**AlCuTe2 (I-42d): biaxial strain in the (001) plane needed for a given minimum direct gap**

Goal: find the biaxial strain in the (001) plane at which the minimum direct gap of AlCuTe2 (I-42d) reaches 1.709 eV, within 0.004 eV. Calculated with r2SCAN in the unnamed code. Settings are limited to -2.4, -1.6, -0.8 and 0 %. Other values cannot be run.

Run 1, at -1.6 %, gives 1.736 eV. Too high. One run does not show which way to go. Second run at 0 %: 1.652 eV. From a straight line through the last two results: about -1.09 %. Nearest setting, -0.8 %, gives 1.707 eV. This meets the target of 1.709 eV. Done after three runs.